Among 8 films with (001) faces that contain germanium, we seek one with a maximum atomic spin moment of 2.20 μB (within 0.05 μB). Candidates are calculated singly, with PBE in GPAW, until one meets this. Earlier calculations give the mean nearest-neighbour distance for every candidate, as set out in the following table.

```
candidate      crystal structure    film  mean nearest-neighbour distance (Å)
MnGaGe(001)               P4/nmm   5.9 Å                                 2.64
MnNi2Ge2(001)               Cmcm  14.9 Å                                 2.39
FeMoGe2(001)                P2_1   9.8 Å                                 2.40
Fe2SiGe(001)                P2_1   9.2 Å                                 2.33
CoGe(001)                  P2_13   9.3 Å                                 2.37
FeGe(001)                  P2_13   4.7 Å                                 2.38
MnGe(001)                  P2_13   4.8 Å                                 2.45
CrGeTe2(001)                Pnnm   6.1 Å                                 2.82
```

Within films with (001) faces that contain germanium, earlier calculations suggest that a larger mean nearest-neighbour distance usually comes with a larger maximum atomic spin moment. That tendency guides which candidate is tried next.

Starting with CoGe(001), we obtain a maximum atomic spin moment of 0.50 μB. The result is below the target. We therefore move to a larger mean nearest-neighbour distance and take MnGaGe(001) (2.64 Å), which gives 2.30 μB. As the result lies above the target, the next choice is MnGe(001), with a smaller mean nearest-neighbour distance of 2.45 Å. It gives 2.74 μB. This goes against the rule of thumb: MnGe(001) lies further from the target than before. Mean nearest-neighbour distance is therefore not all that matters, and we carry on. Since the value exceeds the target, the next candidate should have a smaller mean nearest-neighbour distance. This is FeGe(001), at 2.38 Å, which yields 2.16 μB. This is the crystal that was sought, so the search stops after four runs.